## Finding a crystal with a given band gap among crystals that contain selenium

We want to find, among 14 crystals that contain selenium, one with a band gap of 2.1 eV, give or take 0.1 eV. Candidates are calculated one after another with HSE06@PBE in GPAW. Structures were not relaxed in these runs but taken from a prior relaxation with PBE. Below, each candidate is listed with its known mean atomic mass.

```
candidate,structure,mean atomic mass (u)
Cd4Te3Se,Cm,113.9
ZnBeSe2,I-42d,58.1
ZrHfSe4,Pc,97.6
BeSe,zinc blende,44.0
CsGaSe3,P2_1/c,87.9
Ge2SnSe3,C2/m,83.5
MgCdSe2,P6_3mc,73.7
Zn2Cd4Te3Se3,Cm,100.0
Sn2SeS3,Ima2,68.8
Zn6Hg2SeS7,P3m1,68.6
Mg2Cd2TeSe3,Pmm2,79.7
Zn2CdHgSe4,P3m1,95.0
SnSeS,R3m,76.6
GaInCdSe4,I-4,87.5
```

For crystals that contain selenium, previous results suggest that the band gap is usually smaller when the mean atomic mass is higher. This steers the search.

1. For Zn2CdHgSe4, the first candidate, the calculated band gap is 0.9 eV.
2. This is below the target, so we move to a crystal with a lower mean atomic mass, namely MgCdSe2 (73.7 u), which gives 2.1 eV.

This is the crystal we were looking for, so the search ends here.